Target: a density of 6.26 g/cm³ for Zn3HgTe4 (P3m1), within 0.01 g/cm³. The biaxial strain in the (11-20) plane is varied, and each run is calculated with Stillinger-Weber in LAMMPS. Calculations are available only at -1.5, 0, +1.5 and +3 %.

We start at 0 % and obtain 6.36 g/cm³.

The current value is too high, and stretching a crystal usually lowers its density. The search therefore moves to +3 %, which yields 6.19 g/cm³.

The last two runs, joined by a straight line, point to about +1.8 %. The nearest setting, +1.5 %, gives 6.26 g/cm³.

This lies within the tolerance, and the search is complete.